What biaxial strain in the (11-20) plane brings the mean nearest-neighbour distance of NbMoSiC (R3m) to 2.2431 Å, within 0.0040 Å? This was settled by calculations with r2SCAN, using VASP 6.6.1. Runs can only be carried out at the following settings: -3.6, -2.4, -1.2 and 0 %.

A value of 2.2725 Å was obtained from the first run, at 0 %. Because the result so far was too high and stretching a crystal usually moves its atoms apart, -2.4 % was chosen next. It gave 2.2299 Å.

The last two runs, joined by a straight line, reach the target at about -1.7 %. The run at -1.2 %, the nearest available setting, gave 2.2513 Å. No setting was found that meets the tolerance. The target of 2.2431 Å lies between the results for the neighbouring settings -2.4 % and -1.2 %, but neither is close enough. The closest is -1.2 %, with 2.2513 Å. A straight line between the two results reaches the target at about -1.7 %.